# Tuning the density of states near the Fermi level of MnFe2Ni5 (C222) by biaxial strain in the (001) plane

Task: find the biaxial strain in the (001) plane at which the density of states near the Fermi level of MnFe2Ni5 (C222) reaches 1.03 states/eV per atom, within 0.01 states/eV per atom. Calculations with LDA in SIESTA answer this. Geometries were taken from PBEsol relaxations done before these calculations. At 0, +1, +2 and +3 % a run is possible, and at no other setting.

Starting at 0 % yields 1.09 states/eV per atom. Already at an end of the range, the first run gave a value that is too high. That leaves settings on one side only. Next is +1 %, which gives 1.06 states/eV per atom.

A straight line through the last two runs reaches the target near +2.0 %. The nearest available setting is +2 %, which gives 1.03 states/eV per atom. Here the search ends, since the result is within the tolerance.